It is to be found which of 11 crystals that contain hafnium reaches a formation energy of −0.2201 eV/atom to within 0.0100 eV/atom. For this, PET-OMat-S calculations in UPET are run on one candidate at a time.

Below, the candidates are listed together with their mean nearest-neighbour distance, known from earlier calculations.

| candidate | mean nearest-neighbour distance (Å) |
|---|---|
| Ba3Mg2Hf3Bi10 (Amm2) | 3.10 |
| HfVAsP (Imm2) | 2.52 |
| HfCoIr2Si4 (Pm) | 2.37 |
| HfNiPb (half-Heusler) | 2.69 |
| HfTa2W3C6 (Pm) | 2.19 |
| Hf2SiGeTe8 (Pmmm) | 2.81 |
| HfVWC2 (R3m) | 2.14 |
| SrHfSb6 (P4/mmm) | 3.22 |
| Hf8Al3Ge (P422) | 2.80 |
| HfSn2N4 (P2_1/m) | 2.06 |
| HfVSi4 (Amm2) | 2.52 |

Among crystals that contain hafnium, a larger mean nearest-neighbour distance has mostly been found together with a higher formation energy in earlier results. The choice of the next candidate is guided by this.

1. A first calculation was made for HfNiPb, giving −0.3070 eV/atom.
2. To bring the result up, a candidate with a larger mean nearest-neighbour distance is needed. The next calculation is for Hf8Al3Ge, with a mean nearest-neighbour distance of 2.80 Å, and gives −0.3745 eV/atom.
3. Contrary to the rule of thumb, Hf8Al3Ge gave a value further from the target, which shows that the mean nearest-neighbour distance does not decide the matter alone. The search was then continued. Since the result was too low, SrHfSb6 was chosen next for its larger mean nearest-neighbour distance of 3.22 Å. A value of −0.1890 eV/atom was obtained.
4. The linear estimate based on the last two results is a mean nearest-neighbour distance of about 3.15 Å. Since Ba3Mg2Hf3Bi10, with 3.10 Å, comes nearest among the remaining candidates, it was chosen, and −0.2078 eV/atom was found.
5. That is too high, so the next candidate should have a smaller mean nearest-neighbour distance: Hf2SiGeTe8, with a mean nearest-neighbour distance of 2.81 Å. It gives −0.2149 eV/atom.

With this result, the crystal sought is identified, and the search is stopped.